The aim was to find the biaxial strain in the (0001) plane that brings the mean nearest-neighbour distance of NaRhO2 (R-3m) to 2.1363 Å, within 0.0020 Å. I calculated it with PBEsol in GPAW. Only the settings -3, -1.5, 0, +1.5 and +3 % are open to calculation here.

I started at 0 %, which gives 2.1471 Å.
The current value is too high. From physics, stretching a crystal usually moves its atoms apart. The next setting is therefore -3 %, and there the value is 2.1268 Å.
A straight line through the last two runs reaches the target at about -1.6 %. The nearest setting available is -1.5 %, which gives 2.1364 Å.
That result lies close enough to the target of 2.1363 Å, and the search stops after three runs.